The aim is to establish, by MACE-MPA-0 calculations in MACE 0.3.16, the biaxial strain in the (0001) plane at which the mean nearest-neighbour distance of BaTiO3 (R3m) equals 2.0597 Å to within 0.0006 Å. For this study, calculations are possible at -3, -1.5, 0, +1.5 and +3 % and at no other setting.

We began at 0 %, which gives 2.0579 Å. This is too low, and a single run does not show which way to go, so a second run was made at +3 %. It gives 2.0531 Å. A straight line through the last two runs reaches the target at about -1.1 %. The nearest available setting is -1.5 %, which gives 2.0611 Å. The search ends without a match. Settings -1.5 % and 0 % are adjacent and bracket the target of 2.0597 Å, yet both fall outside tolerance. -1.5 % comes closest with 2.0611 Å, and linear interpolation places the target at roughly -0.8 %.